Progress on adjusting share of Cr replaced by Co to bring the lattice parameter b of CrSBr (single layer) to a target value

Using PBE in Quantum ESPRESSO 7.5, we search for the share of Cr replaced by Co that brings the lattice parameter b of CrSBr (single layer) to 4.55 Å, accepting any result within 0.02 Å. Only the settings 0, 25, 50, 75 and 100 % are available for runs.

The search begins at 50 %, with a result of 4.58 Å. That is too high, and one run does not tell us which way to go, so we made a second run at 25 %. It gives 4.66 Å. That moved away from the target, so we turned around and ran 100 %, which gives 4.42 Å. With the target lying between the results at 50 % and 100 %, the next setting is 75 %, and it yields 4.50 Å. The target of 4.55 Å lies between the results for 50 % and 75 %, which are neighbouring settings, but neither result falls within the tolerance. The closest is 50 %, at 4.58 Å. A straight line between the two results reaches the target at about 59 %.